Search over biaxial strain in the (110) plane for a target density in IrO2 (rutile)

The task is to find the biaxial strain in the (110) plane at which the density of IrO2 (rutile) reaches 11.34 g/cm³, within 0.01 g/cm³, using PBE calculations in the unnamed plane-wave code. Only the settings 0, +0.5, +1 and +1.5 % were available for the runs.

The first run, at 0 %, gives 11.42 g/cm³.
The value so far is too high. Since stretching a crystal usually lowers its density, the next setting is +0.5 %, which gives 11.33 g/cm³.
This is within the tolerance, and the search ends after two runs.
By interpolating between the runs, the setting that gives exactly 11.34 g/cm³ comes to about +0.444 %.